# Among crystals of space group Cm that contain selenium: a crystal with a specified density

Calculations with PBE+D3(BJ) in GPAW are run on one candidate at a time to find which of 13 crystals of space group Cm that contain selenium has a density of 7.415 g/cm³, within 0.090 g/cm³.

The candidates are listed below with their mean atomic mass, which is already known.

```
candidate    mean atomic mass (u)
Zr2TeSe3                     91.2
In6Te2Se3S                  101.1
PtSn2Se4S2                   90.3
Hf2Sn2Se3S5                  82.6
Zr2Se3S                      75.2
Hf2Se3S                     104.3
ReMoSe2S2                    84.0
As4Se3S3                     63.3
TiSnSe3S                     72.6
GeSnSb4Se8                   93.6
Ga3TeSe2                     82.5
HfSn3Se3S5                   77.7
Bi2Sb2Te5Se                 137.8
```

The choice is guided by earlier results for crystals of space group Cm that contain selenium: where the mean atomic mass is higher, the density is mostly higher too.

1. First comes Ga3TeSe2. Its density is 5.185 g/cm³.
2. Below target. Next is Bi2Sb2Te5Se, whose mean atomic mass is higher, at 137.8 u. It returns 7.436 g/cm³.

That matches the target of 7.415 g/cm³ within the tolerance, so this is the crystal looked for, found after two runs.